For TaNb2C3 (Immm), the biaxial strain in the (100) plane giving a mean nearest-neighbour distance of 2.223 Å within 0.004 Å is located by calculations with MACE-MPA-0 in MACE. Runs can be performed at -3.6, -2.4, -1.2 and 0 %, and at no other setting.

Run 1 is made at 0 % and gives 2.237 Å. It is known that stretching a crystal usually moves its atoms apart. As the value was too high, the search moved to -1.2 %, and the result was 2.221 Å. This meets the target within the tolerance. In total, two runs were needed. By interpolation between the runs, the value 2.223 Å corresponds to about -1.05 %.